Calculations with PBE in CP2K 2026.2 are used to find the share of Se replaced by S at which the formation energy of Tl3AsSe3 (R3m) comes to −0.325 eV/atom, within 0.001 eV/atom. The available runs cover 0, 33.3, 66.7 and 100 % and nothing in between.

The first run, at 0 %, gives −0.315 eV/atom.

An extreme setting was tried first, and the result was too high. The settings on the far side of it do not exist, so the search turns to 66.7 %. This run gives −0.321 eV/atom.

The value moved toward the target without reaching it. Going further on, to 100 %, gives −0.325 eV/atom.

This result falls inside the tolerance, and the search stops here.